Which of 11 films that contain arsenic has an electron affinity of 3.40 eV, within 0.03 eV? The electron affinity is calculated for one candidate at a time with HSE06@PBE in GPAW 26.7.0. The geometries were taken from an earlier relaxation with LDA. For each candidate, the band gap has already been calculated. The values are as follows.

```
candidate	crystal structure	film	band gap (eV)
Al3As2P(100)	I-4m2	7.9 Å	1.890
Al2Ga2In2As5N(11-20)	–	8 Å, N at the surface	1.551
AlIn3As4(010)	Cm	8.4 Å	1.712
Si6AsN5O3(110)	–	14 Å, As at the surface	1.540
B5As2P3(110)	–	8 Å, As at the surface	1.203
Ga2AsP(11-20)	R3m	7.8 Å	1.684
AlGa2In2As5(010)	Cm	8.2 Å	1.673
Al2AsP(11-20)	P3m1	5.9 Å	1.800
Ga3As2P(10-10)	–	10 Å, P at the surface	1.946
AlGaInAs3(11-20)	P3m1	4.1 Å	2.321
Ga3As2N(10-10)	–	10 Å, N at the surface	0.606
```

In earlier results for films that contain arsenic, those with a larger band gap have mostly shown a smaller electron affinity. The search makes use of this.

For Al2Ga2In2As5N(11-20), the first candidate, the electron affinity comes out at 3.90 eV.

The value lies above the target, so AlGaInAs3(11-20), whose band gap of 2.321 eV is larger, is calculated next, giving 3.38 eV.

That result is within the tolerance, and this crystal is therefore the one sought.